Which of the 14 crystals that contain antimony has an effective electron mass of 0.405 mₑ, to within 0.030 mₑ? Calculations with PBE in GPAW 26.7.0 answer this, taking one candidate at a time. The band gap of each candidate is known from earlier calculations and is listed below.

<table>
<tr><th>candidate</th><th>structure</th><th>band gap (eV)</th></tr>
<tr><td>BiSbTe3</td><td>Pmc2_1</td><td>0.412</td></tr>
<tr><td>Cs2AgSbBr6</td><td>Fm-3m</td><td>0.873</td></tr>
<tr><td>KSbSe2</td><td>P2/c</td><td>1.132</td></tr>
<tr><td>Cs2LiSbI4Br2</td><td>Pm</td><td>0.496</td></tr>
<tr><td>Na2BiSbO4</td><td>P1</td><td>1.281</td></tr>
<tr><td>Al2GaInSb4</td><td>I-42m</td><td>0.429</td></tr>
<tr><td>Tl3SbTe3</td><td>R3m</td><td>0.565</td></tr>
<tr><td>Bi2Sb2Te5Se</td><td>Pm</td><td>0.453</td></tr>
<tr><td>Al2Ga4Sb3P3</td><td>P-4m2</td><td>0.305</td></tr>
<tr><td>Cs4Sb3AsP2</td><td>Cm</td><td>0.469</td></tr>
<tr><td>Cs2LiSbIBr5</td><td>Cm</td><td>0.717</td></tr>
<tr><td>KV2SbO8</td><td>R-3</td><td>2.715</td></tr>
<tr><td>Cs4Sb3P3</td><td>Cm</td><td>0.516</td></tr>
<tr><td>KNa2SbCl6</td><td>P4/m</td><td>1.187</td></tr>
</table>

Among crystals that contain antimony, a larger band gap has in earlier results mostly gone with a larger effective electron mass. The choice of candidates follows this rule.

Run 1: Al2GaInSb4, 0.031 mₑ. The value is below the target, which calls for a larger band gap. Cs2LiSbIBr5, at 0.717 eV, gives 0.187 mₑ. A straight line through the last two results puts the target at a band gap of about 1.119 eV. Of the crystals left, KSbSe2 comes nearest, with 1.132 eV, and gives 0.391 mₑ. The tolerance is met, and this crystal is the one looked for. The search took three runs.